We want to find, among 12 crystals of space group Cmmm that contain oxygen, one whose longitudinal speed of sound is 6.633 km/s to within 0.100 km/s. Each candidate is calculated in turn with MACE-MPA-0 in MACE 0.3.16.

The table below collects the volume per atom for every candidate, taken from earlier calculations.

```
candidate,volume per atom (Å³)
NaLiTa2O6,12.0
Ba2Cu3O5,15.5
VGaO4,10.3
HgPt3O6,12.4
HfSiSn2O8,11.4
GeTeO4,12.3
IrRu3O8,11.0
SiGeO4,8.9
NbOsO4,11.6
MgZnO2,12.8
TaCrO4,11.3
HfNbO4,12.6
```

Earlier results for crystals of space group Cmmm that contain oxygen show that those with a larger volume per atom mostly have a lower longitudinal speed of sound, and this guides which candidate to try next.

Starting with MgZnO2, the longitudinal speed of sound is 6.024 km/s. Because the result is too low, we choose NaLiTa2O6 next, whose volume per atom of 12.0 Å³ is smaller. Its value is 6.464 km/s. A linear estimate based on the last two results points to a volume per atom of about 11.7 Å³. Among the candidates still open, NbOsO4 (11.6 Å³) is nearest, giving 5.712 km/s. For NbOsO4 the result went away from the target despite its volume per atom, a reminder that the rule of thumb is only rough. The search continues. Because the result is too low, we choose VGaO4 next, whose volume per atom of 10.3 Å³ is smaller. Its value is 7.561 km/s. A straight line through the last two results puts the target at a volume per atom of about 11.0 Å³. Of the remaining candidates, IrRu3O8 comes nearest with 11.0 Å³, and it gives 6.650 km/s. This crystal meets the tolerance, and the search closes after five runs.